# Finding the thickness of a film with (010) faces that gives LaInCu2O4 (C2/m) the wanted electron affinity

Question: at which thickness of a film with (010) faces does LaInCu2O4 (C2/m) reach an electron affinity of 3.38 eV, to within 0.02 eV? The answer comes from LDA calculations run in CP2K. These calculations start from structures that were relaxed with PBE beforehand. The available runs cover 3.6, 5.5, 7.3 and 9.1 Å, and nothing in between or beyond.

A first calculation at 3.6 Å comes out at 3.83 eV. An extreme setting was tried first. The value there is too high. Only one direction is left open. Setting 5.5 Å is run next. It yields 3.43 eV. That moved toward the target but fell short, so we continue to 7.3 Å and get 3.38 eV. This is close enough to the target of 3.38 eV, and the search ends after three runs.